The task is to find, among 12 crystals of three elements, a crystal whose density is 7.205 g/cm³ within 0.300 g/cm³. We use PET-MAD-S 1.6 in UPET 0.3.1 and calculate one candidate after the other. For every candidate, the mean atomic mass is known in advance. Here are the values:

```
candidate  structure  mean atomic mass (u)
ScHfN2          R-3m                  62.9
CdSn2As2        R-3m                  99.9
CrW2O9          Cmmm                  47.0
Ti2AlGa         Pmmm                  48.1
ScInN2         P-3m1                  46.9
ScHfH4          R-3m                  37.9
NaCu4Sb2        R-3m                  74.4
W2SiGe3         Amm2                 102.3
CdSO4            I-4                  34.7
Al2AsP            Cm                  40.0
Ni3Sn2O2        R-3m                  63.6
TaAlRu2       P4/mmm                 102.5
```

Earlier results for crystals of three elements show that those with a higher mean atomic mass mostly have a higher density. We use this to guide the choice.

Starting with Ti2AlGa, we get a density of 5.070 g/cm³. The result is below the target. We therefore pick a crystal with a higher mean atomic mass, Ni3Sn2O2 (63.6 u), and get 7.299 g/cm³. That is close enough to the target of 7.205 g/cm³, so the search ends with this crystal after two runs.